Which of 11 crystals that contain platinum has a formation energy of −0.54 eV/atom, within 0.03 eV/atom? Candidates are calculated one by one, using PBEsol in VASP 6.6.1. Previous calculations provide the volume per atom for each candidate, as follows.

| candidate | volume per atom (Å³) |
|---|---|
| TaInPt (half-Heusler) | 19.779 |
| Cu5Pt (C2/m) | 12.114 |
| PtWTe2S2 (Cm) | 21.427 |
| Al4Ni2PtIr (Pmm2) | 12.855 |
| Fe2CoNi4Pt (Pmm2) | 11.273 |
| Al3Pt (R-3m) | 15.585 |
| HfAl2Pt (Pmc2_1) | 16.545 |
| Co3Pt2 (P-3m1) | 12.598 |
| Ga4NiCu4Pt (P4mm) | 13.101 |
| NiPtSi2 (Pmn2_1) | 13.447 |
| Fe3Co4Pt (Cmmm) | 11.483 |

In crystals that contain platinum, earlier calculations show the formation energy tending to be lower when the volume per atom is larger. Candidates are chosen with this in mind. First candidate: Al3Pt, giving a formation energy of −0.41 eV/atom. The value exceeds the target. We therefore moved to HfAl2Pt, whose volume per atom is larger at 16.545 Å³, and obtained −0.54 eV/atom. The result lies within tolerance of the target of −0.54 eV/atom, so the search closes with this crystal.